InSe (R3m): reaching a set in-plane stress by adjusting biaxial strain in the (10-10) plane

My target is an in-plane stress of -0.579 GPa for InSe (R3m), with a tolerance of 0.100 GPa. I vary the biaxial strain in the (10-10) plane and calculate each setting with HSE06+D3 in VASP 6.6.1. For this question I am limited to the settings -2.4, -1.2, +1.2 and +2.4 %, and I cannot place runs between them.

At +2.4 % I get 0.949 GPa. The value so far was too high. Since more stretching needs more tensile stress, I moved to +1.2 %, on the side this points to, and obtained 0.522 GPa. A straight line through the last two runs reaches the target at about -1.9 %. The nearest available setting is -2.4 %, which gives -1.263 GPa. From a straight line through the two most recent points, the target should be near -1.0 %. Running at -1.2 %, the closest available setting, gives -0.630 GPa. That is close enough to the target of -0.579 GPa, and the search ends here.